Using PBEsol in VASP 6.6.1, we determine at which strain along [010] under uniaxial stress the uniaxial stress of ScAl5N6 (C2/m) comes to 5.2 GPa, within 1.0 GPa. For this question, results exist at -2, -1, +1 and +2 % only.

The search starts at +2 %, and the value there is 8.9 GPa. The value so far is too high. Since more stretching needs more tensile stress, the next setting to try is -1 %, which gives -5.0 GPa. Drawing a straight line through the last two points gives about +1.2 % for the target. The nearest setting we can use is +1 %. It gives 4.6 GPa. This meets the target within the tolerance, and the search stops after three runs.